Of 12 films with (001) faces that contain oxygen, which reaches an electron affinity of 3.1 eV (tolerance 0.1 eV)? Each candidate is calculated in turn with PBEsol in Quantum ESPRESSO. Band gap of each candidate, from earlier calculations:

```
candidate       crystal structure                    film  band gap (eV)
TiSiO4(001)                  P2/c                   6.7 Å           1.72
AgReO4(001)                I4_1/a                   5.7 Å           1.95
ScGaO3(001)                  Pnma                  10.0 Å           2.91
WPbO4(001)                 I4_1/a                   6.0 Å           3.47
LiNbO3(001)                  C2/c                  19.6 Å           2.77
Al2SiO5(001)                 Cmcm                  13.6 Å           4.93
TaAlO4(001)                  C2/m                  18.5 Å           3.81
SrMgO2(001)                  Pnma                  16.3 Å           2.86
Bi2SO2(001)                  Pnnm                   7.6 Å           1.63
LaScO3(001)                  Pnma                   8.5 Å           3.58
LiGaO2(001)              I4_1/amd                   8.5 Å           1.48
Hf2Ti3O10(001)                  –  7 Å, Hf at the surface           2.06
```

Among films with (001) faces that contain oxygen, those with a larger band gap have mostly had a smaller electron affinity in earlier results. The choice follows this trend.

First run on Al2SiO5(001): 2.9 eV.

A smaller band gap should raise the result. Candidate TaAlO4(001) (3.81 eV) gives 3.1 eV.

That matches the target within tolerance. The search ends with this crystal.